Target: a mean nearest-neighbour distance of 1.9589 Å for MgZn3O4 (P3m1), within 0.0010 Å. Variable: biaxial strain in the (11-20) plane. Method: rigid-ion Morse in LAMMPS 22 Jul 2025. Runs are possible only at the following settings: -2.4, -1.2, 0, +1.2 and +2.4 %.

Starting point: -1.2 %, with a result of 1.9618 Å.

With the result too high, the search turns to the side indicated by physics: stretching a crystal usually moves its atoms apart. Accordingly, -2.4 % is run next and returns 1.9588 Å.

With this result inside the tolerance of the target, the search is complete.

By interpolation, the value would equal 1.9589 Å exactly at about -2.36 %.